# Density of Mn3CuAs2 (P4mm) as a function of strain along [110] under uniaxial stress

The aim was to find the strain along [110] under uniaxial stress for which the density of Mn3CuAs2 (P4mm) equals 7.80 g/cm³ within 0.01 g/cm³. All runs used PBEsol in VASP 6.6.1. Calculations are available only at the following settings: 0, +1.2, +2.4 and +3.6 %.

The first setting, 0 %, gives a value of 7.88 g/cm³.
Because stretching a crystal usually lowers its density, a value that is too high indicates on which side the target lies. The next run was therefore made at +2.4 % and yielded 7.79 g/cm³.
The result is within the tolerance, so no further runs were required.
Interpolation between the calculated points places the exact value of 7.80 g/cm³ near +2.13 %.